This search looked for a crystal among 12 point defects in crystals that contain gallium whose substitution energy came to 4.81 eV within 0.20 eV, calculating each candidate in turn with r2SCAN in VASP.

Before the search, the change in volume per atom of each candidate was known from earlier calculations. The values were these.

\begin{tabular}{lrrr}
\hline
candidate & crystal structure & defect & change in volume (\%) \\
\hline
GaAlN2 & Cm & As-doped, cell of 24 atoms & 7.324 \\
YTi2Ga4 & I4/mmm & Al-doped, cell of 28 atoms & 0.172 \\
Ga2SbP & P3m1 & Mg-doped, cell of 36 atoms & 0.468 \\
Sc3Ga2InN6 & Cm & O-doped, cell of 24 atoms & 0.139 \\
AlGa2In2Sb5 & Imm2 & Cd-doped, cell of 30 atoms & 0.987 \\
Ga5InN6 & P3m1 & Hg-doped, cell of 36 atoms & 2.108 \\
Ga4SnSb2Te & I-42m & Se-doped, cell of 32 atoms & -1.273 \\
Be2AlGaIr4 & R-3m & Si-doped, cell of 32 atoms & -0.480 \\
Ga2InAs2P & P3m1 & Zn-doped, cell of 24 atoms & -2.603 \\
Sc2AlGaO6 & R3 & Sn-doped, cell of 40 atoms & 2.247 \\
ScAl2GaO6 & R3 & Zn-doped, cell of 40 atoms & 1.568 \\
GaCuO2 & Pna2\_1 & S-doped, cell of 32 atoms & 3.474 \\
\hline
\end{tabular}

For point defects in crystals that contain gallium, earlier results showed that the substitution energy was mostly higher where the change in volume per atom was larger. The search made use of this. O-doped Sc3Ga2InN6 was calculated first and gave -2.17 eV. The result fell short of the target, and As-doped GaAlN2, whose change in volume per atom was 7.324 %, was chosen for its larger change in volume per atom. It gave 4.87 eV. This was the crystal that had been looked for, and the search ended.